Which share of Ge replaced by Si gives GeS2 (P4_2/nmc) a density of 3.393 g/cm³, within 0.050 g/cm³, is the question here, and calculations with r2SCAN+D3(BJ) in the unnamed plane-wave code settle it. Only the settings 0, 25, 50, 75 and 100 % enter the calculations, so the answer must come from among them.

A first run at 100 % returns 2.456 g/cm³. The initial run, at the extreme setting, undershoots. Since nothing lies further out, the search continues inward with 75 %, which returns 2.706 g/cm³.

From the last two runs, a linear estimate gives about 6 %. The nearest setting we can use is 0 %, which yields 3.413 g/cm³. With this result inside the tolerance, the search concludes.